For BaSrZrNbO6 (P4mm), find the biaxial strain in the (100) plane that gives an in-plane stress of 6.1 GPa, to within 0.7 GPa. You compute each setting with PET-OMAD-S in UPET. You can run the calculation only at -2.4, -1.2, +1.2 and +2.4 %.

The search begins at −1.2 %, which gives −4.8 GPa. So far the result is too low. We know that more stretching needs more tensile stress. This tells us which side to search, and the next run uses +1.2 %, which gives 4.2 GPa. That step helps but falls short, so you go on to +2.4 %, which yields 7.7 GPa. None of the available settings works. The results for +1.2 % and +2.4 % enclose the target of 6.1 GPa, and both lie outside the tolerance. Of the two, +2.4 % comes closest with 7.7 GPa. A linear estimate places the target at about +1.9 %.